## Crystals of space group Cm: screening by minimum direct gap

Using PBEsol in the unnamed code, candidates from 13 crystals of space group Cm are calculated one after the other until one has a minimum direct gap within 0.10 eV of 1.10 eV.

Below, each candidate with its mean atomic mass, which is known beforehand.

\begin{tabular}{lr}
\hline
candidate & mean atomic mass (u) \\
\hline
Si5SnC6 & 27.60 \\
Y2ScAlN4 & 38.22 \\
MgZn6CdO8 & 41.06 \\
La5ScO9 & 58.90 \\
Zn4Se3S & 66.31 \\
Ga2In4As3P3 & 76.37 \\
InBN2 & 38.41 \\
Cd4Se3S & 89.83 \\
AlIn2BN4 & 40.43 \\
AlGaIn2O6 & 42.23 \\
Sc2TiSnO7 & 33.50 \\
Sc2GeSnO7 & 35.75 \\
Al2SiGeO7 & 24.24 \\
\hline
\end{tabular}

Within crystals of space group Cm, earlier results mostly pair a higher mean atomic mass with a smaller minimum direct gap. The selection follows this. For MgZn6CdO8, the first candidate, the calculated minimum direct gap is 0.77 eV. With the value too low, Sc2GeSnO7 comes next for its lower mean atomic mass of 35.75 u, and it gives 3.60 eV. The linear estimate from the last two results is a mean atomic mass of about 40.44 u. Of the crystals left, AlIn2BN4, at 40.43 u, is nearest, and it gives 0.75 eV. A linear estimate from the last two results places the target near a mean atomic mass of 39.86 u. The closest remaining candidate is InBN2 (38.41 u), which gives 0.87 eV. Below target, so the next pick is Y2ScAlN4, whose mean atomic mass, 38.22 u, is lower. Result: 1.10 eV. That matches the target within tolerance, and the search ends with this crystal.